AlAs (zinc blende): band gap controlled by thickness of a film with (110) faces

We look for the thickness of a film with (110) faces that brings the band gap of AlAs (zinc blende) to 1.62 eV, within 0.04 eV, using HSE06 calculations in VASP 6.6.1. All calculations use structures relaxed earlier with PBEsol. Only the settings 6, 10, 14.1 and 18.1 Å are available for runs.

First run: 10 Å, giving 1.39 eV.

The value is below the target, but one run cannot show the direction. At 18.1 Å the result is 1.62 eV.

This matches the target of 1.62 eV within the tolerance, so the search ends after two runs.